## Which biaxial strain in the (11-20) plane gives In2AsN (R3m) the in-plane stress we want

So for In2AsN (R3m), we're looking for the biaxial strain in the (11-20) plane where the in-plane stress comes out at 4.2 GPa, within 0.4 GPa. The runs are PET-MAD-S 1.6, done in UPET 0.3.1. Runs are possible at -3, -1.5, +1.5 and +3 %. That's the full list.

The first run is at -1.5 %, and it gives -2.3 GPa. Our value is too low. Because more stretching needs more tensile stress, the next step is +1.5 %. It gives 2.2 GPa.

Draw a straight line through the last two runs. It hits the target at about +2.8 %. The nearest setting we can use is +3 %. There we get 4.0 GPa. That is close enough to 4.2 GPa. The search is done after three runs.

Here is the full list of runs, in the order they were done.

```
strain (%),in-plane stress (GPa)
-1.5,-2.3
1.5,2.2
3,4.0
```